Worked exercise: from a list of 9 crystals that contain indium, identify one with a density of 5.955 g/cm³, give or take 0.200 g/cm³. The calculations use PET-MAD-S 1.6 in UPET and are done one by one.

Each candidate's mean atomic mass is available in advance, and the values are set out below.

<table>
<tr><th>candidate</th><th>structure</th><th>mean atomic mass (u)</th></tr>
<tr><td>La2In8Ir</td><td>P4/mmm</td><td>126.24</td></tr>
<tr><td>In3Au3Sb2N2</td><td>P4mm</td><td>120.69</td></tr>
<tr><td>AlIn</td><td>P4/mmm</td><td>70.90</td></tr>
<tr><td>Ca2InAgSe4</td><td>I-42m</td><td>77.34</td></tr>
<tr><td>InGe</td><td>NiAs type</td><td>93.72</td></tr>
<tr><td>GaInSe2</td><td>I222</td><td>85.62</td></tr>
<tr><td>GaInS2</td><td>P4/mmm</td><td>62.17</td></tr>
<tr><td>ScAlIn4As2N4</td><td>P3m1</td><td>61.42</td></tr>
<tr><td>ZnAlInTe2S2</td><td>C2</td><td>75.21</td></tr>
</table>

Previous results for crystals that contain indium suggest that a higher mean atomic mass generally accompanies a higher density. The choice of candidate is guided by this.

We begin with ZnAlInTe2S2, and its density is found to be 4.511 g/cm³. Too low, so a higher mean atomic mass is wanted. We take GaInSe2 (85.62 u), which yields 5.447 g/cm³. Drawing a straight line through the two most recent results, we expect the target near a mean atomic mass of 91.27 u. The closest remaining candidate is InGe, at 93.72 u, which yields 6.474 g/cm³. The search closes without a result. Both the rule used to choose candidates and the values computed so far point to a mean atomic mass in the interval from 85.62 u to 93.72 u, and no candidate left untested lies in it. Of the crystals examined, GaInSe2 came closest, at 5.447 g/cm³.